Using PBE in GPAW, we determine at which biaxial strain in its plane the mean nearest-neighbour distance of GaInS2 (single layer) comes to 2.4732 Å, within 0.0020 Å. Calculations are available only at the following settings: -2, -1, 0, +1 and +2 %.

Run one is made at 0 %. It gives 2.4628 Å. The value so far is too low. Since stretching a crystal usually moves its atoms apart, the next setting to try is +2 %, which gives 2.4831 Å. The last two results, joined by a straight line, reach the target at about +1.0 %. Taking the nearest available setting, +1 %, gives 2.4728 Å. This is close enough to 2.4732 Å to stop, after three runs in total.